## Selecting a crystal by Young's modulus from among crystals of space group P-6 that contain phosphorus

Among 11 crystals of space group P-6 that contain phosphorus, we look for one whose Young's modulus lies within 5.0 GPa of 76.5 GPa. The calculations use UPET at the PET-OMat-S level, one candidate at a time.

Values of volume per atom from earlier calculations are available for all candidates:

| candidate | volume per atom (Å³) |
|---|---|
| Mg5Co9P7 | 12.564 |
| Fe6AsP2 | 11.447 |
| Hf3Ru3BiAsP | 17.355 |
| Si3Ge3P8 | 22.972 |
| Ta2NbP3 | 18.047 |
| TaNbP2 | 18.215 |
| Ca3Ag3BiP2 | 22.514 |
| Ca3Ag3AsP2 | 20.746 |
| Mn3Co3AsP2 | 11.844 |
| Mn3Ru3AsP2 | 13.612 |
| Ca3Ag3SbP2 | 21.957 |

The search draws on a trend seen in earlier results for crystals of space group P-6 that contain phosphorus, where a larger volume per atom mostly comes with a lower Young's modulus.

The first candidate is Si3Ge3P8, with a calculated Young's modulus of 62.2 GPa. The last result is short of the target, so the search moves to Ca3Ag3SbP2, which has a smaller volume per atom (21.957 Å³). It returns 82.7 GPa. A straight line through the last two results puts the target at a volume per atom of about 22.264 Å³. Of the remaining candidates, Ca3Ag3BiP2 comes closest (22.514 Å³), and it gives 76.5 GPa. This is the crystal the search was looking for, so it ends here.